Goal: find the strain along [100] under uniaxial stress at which YAl2Ga4InN8 (Pm) has a mean nearest-neighbour distance of 1.947 Å, within 0.001 Å. We use PET-MAD-S 1.6 calculations in UPET. The data set covers -2.4, -1.2, 0, +1.2 and +2.4 % and no other settings.

First run: at 0 %, 1.943 Å.

The current value is too low. The next setting is +2.4 %, because stretching a crystal usually moves its atoms apart. The result is 1.950 Å.

The last two runs give a linear estimate of about +1.4 %. The next run is at +1.2 %, the nearest available setting. It gives 1.947 Å.

This matches the target of 1.947 Å within the tolerance. The search stops after three runs.